At which biaxial strain in the (0001) plane does the static permittivity of Ba3BPO3 (P6_3/mmc) come to 16.17, within 0.08? To answer this, r2SCAN calculations are run in the unnamed plane-wave code at several settings. The set of settings for which runs can be carried out is fixed to -1, 0, +1 and +2 %.

A first run is made at 0 %. It gives 14.84. The value so far is too low, but one run gives no direction. A second run at +1 % gives 15.39. From the last two runs, a linear estimate puts the target at about +2.4 %. The run is made at +2 %, the nearest available setting, and gives 16.22. This value matches 16.17 within the tolerance, which ends the search.